## Locating a target in-plane stress for AlSb (zinc blende) by varying the biaxial strain in the (110) plane

Calculations with the unnamed code, using r2SCAN, are employed to determine the biaxial strain in the (110) plane at which the in-plane stress of AlSb (zinc blende) equals 0.772 GPa to within 0.200 GPa. Calculations are, however, available only at -1.5, -0.75, +0.75 and +1.5 %, so the answer must be drawn from these settings alone.

A first calculation at +1.5 % produces 1.708 GPa. Because more stretching needs more tensile stress, a value that is too high indicates which side of the range to explore. The next run, at -0.75 %, yields -0.889 GPa.

Taking the last two results to lie on a straight line gives an estimate of about +0.69 %, and the run is made at the nearest available setting, +0.75 %. It gives 0.867 GPa. The target of 0.772 GPa is thereby met to within the tolerance, and the search stops here.